At which pressure does the change in volume per atom of NiCu3 (Cmmm) come to -3.071 %, to within 0.100 %? Calculations with r2SCAN in GPAW 26.7.0 are used to find out. Settings other than 1.5, 3, 4.5 and 6 GPa cannot be run.

The search starts at 4.5 GPa, with a result of -2.375 %. The result exceeds the target. A second run at 1.5 GPa, needed to establish the direction, yields -0.833 %.

A linear estimate from the last two points puts the target near 5.9 GPa. The run at 6 GPa, the closest available setting, gives -3.096 %. This meets the target of -3.071 % within the tolerance, and the search stops here.